The strain along [001] under uniaxial stress at which CaWO4 (I4_1/a) has a minimum direct gap of 6.054 eV (tolerance 0.006 eV) is determined from a series of G0W0@PBE calculations with VASP. All structures had been relaxed with r2SCAN before these calculations. Calculations are available only at -3, -1.5, 0, +1.5 and +3 %.

Run 1: +3 %, result 6.119 eV.
The value from the first run, taken at the outermost setting, was too high. This left one side of the range open, and 0 % was tried next, with the result 6.066 eV.
Right direction, insufficient step. Continuing to -3 % gives 6.011 eV.
With the target between the values at -3 % and 0 %, the next setting is -1.5 %, giving 6.037 eV.
No available setting reaches 6.054 eV within the tolerance. The two results that enclose it come from the neighbouring settings -1.5 % and 0 %. 0 % is the closer one, with 6.066 eV. Linear interpolation places the target at about -0.6 %.